Here I determine the share of Co replaced by Ni at which FeCoSn2 (P6/mmm) reaches a formation energy of −0.0711 eV/atom, within 0.0040 eV/atom, by calculation with PBE in VASP. The settings available to me are 0, 33.3, 66.7 and 100 %, and nothing in between.

The first run, at 0 %, gives −0.0586 eV/atom. Starting from the extreme setting gave a value that is too high, so I move inward to 66.7 %. The result is −0.0979 eV/atom. A straight line through the last two runs reaches the target at about 21 %. The nearest available setting is 33.3 %, which gives −0.0797 eV/atom. Between the neighbouring settings 0 % and 33.3 % the result passes the target of −0.0711 eV/atom, but neither comes close enough. The nearest is 33.3 % at −0.0797 eV/atom. Interpolating linearly, I estimate the target would be reached at about 20 %.